# Selecting among crystals that contain silicon by mean nearest-neighbour distance

The aim is to identify one of 12 crystals that contain silicon with a mean nearest-neighbour distance of 2.342 Å, accurate to 0.030 Å, and PBEsol calculations in GPAW 26.7.0 are carried out candidate by candidate.

For all candidates the mean atomic mass is available in advance, as the following table shows.

| candidate | structure | mean atomic mass (u) |
|---|---|---|
| Ti3Ir3SiGe2 | P3 | 99 |
| MgSiAs2 | I-42d | 51 |
| Fe3Co3Si2 | R3m | 50 |
| MoSiC2 | P6_3mc | 37 |
| Y2Pd2SiTe | R3m | 91 |
| Si2Ge3Sn | I-4m2 | 65 |
| Mg4SiGe | P4/nmm | 33 |
| ZrTa3Si4 | Pm | 93 |
| Si4Sn5C7 | P3m1 | 49 |
| ZrSi3O8 | Cmmm | 25 |
| Zr2HfSiC4 | P3m1 | 55 |
| Co4PtRu2Si2Ge2 | P3m1 | 76 |

Among crystals that contain silicon, earlier results indicate that a higher mean atomic mass mostly goes together with a larger mean nearest-neighbour distance, which served as a guide in selecting the next candidate.

1. The first calculation, for Si2Ge3Sn, returns 2.456 Å.
2. The value lies above the target, which points to a candidate whose mean atomic mass is lower. For MgSiAs2, with 51 u, the result is 2.426 Å.
3. As the result exceeds the target, the search turns to a crystal with a lower mean atomic mass, namely Si4Sn5C7 (49 u), and obtains 2.029 Å.
4. Too low a result leads next to Fe3Co3Si2, whose mean atomic mass of 50 u is higher, and the calculation gives 2.401 Å.

After four runs, the search ends without a match. Both the accumulated results and the selection rule point to a mean atomic mass between 49 u and 50 u for the sought crystal, but no remaining candidate lies in this range, and the nearest result, 2.401 Å, belongs to Fe3Co3Si2.